**Searching crystals of two elements for a target density**

We searched 12 crystals of two elements for one with a density of 6.1 g/cm³, within 0.4 g/cm³. Each candidate was calculated in turn with PBEsol in VASP.

The mean atomic mass of each candidate is known and given in the table.

```
candidate    structure  mean atomic mass (u)
Ta2W              Fmmm                   182
AgPb4             Ccce                   187
GaN                R3m                    42
WO2               Pa-3                    72
Ti3W4             I4mm                   126
ZrV2       cubic Laves                    64
Ge7Sn               Cm                    78
AlCu4             R-3m                    56
Cu3Si            Fm-3m                    55
Ta2Mo             Fmmm                   153
CdCu2           I4/mmm                    80
BBr3            P6_3/m                    63
```

For crystals of two elements, earlier results show that the density is mostly higher where the mean atomic mass is higher. The search made use of this. We began with AgPb4, which gives 11.1 g/cm³. To lower the result, we chose Ti3W4, whose mean atomic mass is lower (126 u). This gives 13.0 g/cm³. The result for Ti3W4 moved away from the target, against the rule of thumb. The mean atomic mass is not all that counts. To lower the result, we chose Cu3Si, whose mean atomic mass is lower (55 u). This gives 7.8 g/cm³. The value is too high. The next candidate, GaN, has a lower mean atomic mass of 42 u and gives 6.1 g/cm³. Its value matches 6.1 g/cm³ within the tolerance, so this crystal is the one we looked for.